I now ask what share of Y replaced by Sc brings the lattice parameter b of Y3AlGaN5 (Cm) to 3.08 Å, allowing a tolerance of 0.01 Å. To find out, I carried out a series of PBEsol calculations in VASP 6.6.1. Calculations are available only at the following settings: 0, 33.3, 66.7 and 100 %.

The first run, at 33.3 %, gives 3.19 Å. As the value is too high and its dependence on the setting is not yet known, I made a second run at 0 %. It gives 3.23 Å.

The last step went the wrong way, so I turned to 66.7 %, on the other side. This gives 3.12 Å. A linear estimate from the last two results places the target near 91 %. I therefore ran at 100 %, the closest setting available, which gives 3.08 Å. With this result inside the tolerance, no further runs are needed. The search took four runs.